# Screening crystals that contain zinc for a target maximum zone-centre phonon frequency without LO shift

Sought is the one among 12 crystals that contain zinc whose maximum zone-centre phonon frequency without LO shift equals 230.26 cm⁻¹ within 20.00 cm⁻¹. Each candidate is calculated in turn with SevenNet-l3i5 using SevenNet 0.13.0.

Earlier calculations give the following values of volume per atom for the candidates.

| candidate | structure | volume per atom (Å³) |
|---|---|---|
| Zn6Te4SeS | P3 | 27.0 |
| MgZnSi2O6 | R3 | 9.2 |
| ZnNiCu2 | P4/mmm | 11.9 |
| ZnCd2F6 | P-3m1 | 12.9 |
| MnZn | CsCl type | 13.5 |
| ZnCu2PbO4 | P-3m1 | 14.7 |
| HgZnTe2 | P3m1 | 33.2 |
| Zn3Ru2 | P4_132 | 14.3 |
| Zn3BN3 | P4/mmm | 10.7 |
| ZnNiSn2 | P-3m1 | 20.0 |
| Zn3Ga2O6 | R3m | 11.6 |
| Mg5Zn2O7 | Immm | 9.8 |

For crystals that contain zinc, earlier results point to a trend: a larger volume per atom mostly comes with a lower maximum zone-centre phonon frequency without LO shift. The choice of candidates follows it.

A first calculation, for ZnCd2F6, yields a maximum zone-centre phonon frequency without LO shift of 366.56 cm⁻¹.

The next candidate, ZnCu2PbO4, has a larger volume per atom (14.7 Å³), as the last result was too high. It gives 722.72 cm⁻¹.

For ZnCu2PbO4, the value moved the wrong way despite the volume per atom, which shows that the volume per atom does not decide everything. The search continues from here. Since the result is too high, the next candidate has a larger volume per atom. ZnNiSn2, with 20.0 Å³, gives 210.53 cm⁻¹.

Since the result falls within the tolerance of the target, this crystal is the answer and the search ends.